**Candidates among crystals of space group R-3 that contain oxygen for a set elastic constant C33**

The search covers 9 crystals of space group R-3 that contain oxygen. The goal is an elastic constant C33 within 7.00 GPa of 208.11 GPa, computed with SevenNet-l3i5 in SevenNet for one candidate after another. Each candidate's mean nearest-neighbour distance is already available from earlier calculations, as shown here.

| candidate | mean nearest-neighbour distance (Å) |
|---|---|
| Li8GeO6 | 1.9356 |
| La2SnPbO6 | 2.2048 |
| VAl3O6 | 1.8894 |
| Ti2SnPbO6 | 2.0014 |
| CuGeO3 | 1.9168 |
| Lu2ScAlO6 | 1.9991 |
| La2TiPbO6 | 2.1260 |
| Li16Sb2N8O | 2.0261 |
| ScAlO3 | 1.9362 |

In earlier results on crystals of space group R-3 that contain oxygen, the elastic constant C33 was mostly lower for those with a larger mean nearest-neighbour distance. This trend guides the choice. ScAlO3 is calculated first and gives 306.33 GPa. The last result is above the target, so Li16Sb2N8O follows, whose mean nearest-neighbour distance of 2.0261 Å is larger. It yields 121.39 GPa. Drawing a straight line through the last two points gives a mean nearest-neighbour distance of about 1.9839 Å for the target. Lu2ScAlO6, with 1.9991 Å, is the nearest remaining candidate and gives 207.29 GPa. This is the crystal the search was looking for. It took three runs.